**Search over pressure for a specified elastic constant C33 of LiGaTe2 (I-42d)**

At what pressure does LiGaTe2 (I-42d) have an elastic constant C33 of 47 GPa, within 1 GPa? This is determined by calculation, using PET-OMAD-S in UPET 0.3.1. The settings that can be calculated are 0, 0.5, 1 and 2 GPa. Values in between cannot be run.

The first run, at 0 GPa, gives 40 GPa. Because the first setting was at the edge of the range and its value was too low, the remaining settings all lie in one direction. 1 GPa follows and returns 47 GPa. That is close enough to the target, and the search stops at this point.